# The thickness of a film with (100) faces at which RuAsN (Pmn2_1) reaches a chosen mean nearest-neighbour distance

For RuAsN (Pmn2_1), the mean nearest-neighbour distance is to be brought to 1.9277 Å, within 0.0008 Å, by choosing the thickness of a film with (100) faces. Calculations with PBEsol in SIESTA at different settings settle the question. Calculations are available only at 4.2, 5.7, 7.1 and 8.5 Å, so the answer has to be chosen from among these settings.

The first run, at 8.5 Å, gives 1.9584 Å. We started at one end of the available settings, and the value there is too high. Only the settings on the opposite side can help, so the next run uses 5.7 Å and yields 1.9294 Å.

The value moved the right way but not far enough. A run further on, at 4.2 Å, gives 1.9274 Å. This is within the tolerance, so the search ends here after three runs.